**Searching crystals that contain arsenic for a wanted volume per atom**

Our question: which of 11 crystals that contain arsenic has a volume per atom of 22.97 Å³, within 0.60 Å³? We calculate the volume per atom for one candidate at a time, with rev-vdW-DF2 in CP2K. Below is the known mean atomic mass of each candidate.

```
candidate   structure  mean atomic mass (u)
B4Sb2AsN          R3m                 46.96
BAs          P6_3/mmc                 42.87
Ru2BiAsO6          R3                 58.20
As2SeS2            Cm                 58.59
Al2BAsN2        I-4m2                 27.95
B2AsN           P-6m2                 27.64
In5Sb2As3          Cm                104.24
MoAs           I4_1md                 85.44
NbAlAs2Cl2       P2/m                 56.77
In2AsP          P-4m2                 83.88
Al2Ga2AsN3       P3m1                 38.79
```

In earlier results for crystals that contain arsenic, mean atomic mass and volume per atom mostly rise together. So we pick candidates by their mean atomic mass.

We begin with In5Sb2As3. Its calculated volume per atom is 32.26 Å³.

Above the target, so the next candidate should have a lower mean atomic mass. As2SeS2, at 58.59 u, gives 22.32 Å³.

Since the value is too low, a crystal with a higher mean atomic mass is chosen next. This is In2AsP, with 83.88 u, and it gives 27.93 Å³.

The search is over, and it found no match. Keep in mind what the rule told us. The wanted mean atomic mass lies between 58.59 u and 83.88 u. Every untried candidate falls outside this range. For reference, As2SeS2 gave the closest result, 22.32 Å³.